Using pressure to adjust the mean nearest-neighbour distance of MgSnN2 (P3m1)

For MgSnN2 (P3m1), the mean nearest-neighbour distance depends on the pressure. We look for the setting that gives 2.0199 Å, within 0.0030 Å, using LDA in CP2K. The available settings are limited to 0, 5, 10 and 20 GPa. Other settings cannot be computed.

The search begins at 20 GPa, and this run gives 1.9530 Å.

Here the result is too low. Since pressure usually brings the atoms closer together, we can tell where to look rather than guess. The next run uses 10 GPa, and it yields 1.9839 Å.

A straight line through the last two runs reaches the target at about −1.7 GPa. The nearest available setting is 0 GPa, which gives 2.0194 Å.

The run at 0 GPa gives 2.0194 Å, which is close enough to 2.0199 Å. The search ends after three runs.